Target: a bulk modulus of 173.0 GPa for AlBPN (P3m1), within 0.4 GPa. To get there, the strain along [11-20] under uniaxial stress is changed and each run is calculated in Quantum ESPRESSO 7.5 with PBEsol. Runs can be done only at -1, -0.5, 0, +0.5 and +1 %.

First run at 0 %: 171.0 GPa. Too low so far, and one run does not show which way to go. A second run at −1 % gives 175.4 GPa.

The last two runs, joined by a straight line, put the target near −0.45 %. Next is −0.5 %, the nearest available, with 173.2 GPa. Close enough to 173.0 GPa. Stopped after three runs.

For reference, here is the full list of runs so far, oldest first.

| strain (%) | bulk modulus (GPa) |
|---|---|
| 0 | 171.0 |
| −1 | 175.4 |
| −0.5 | 173.2 |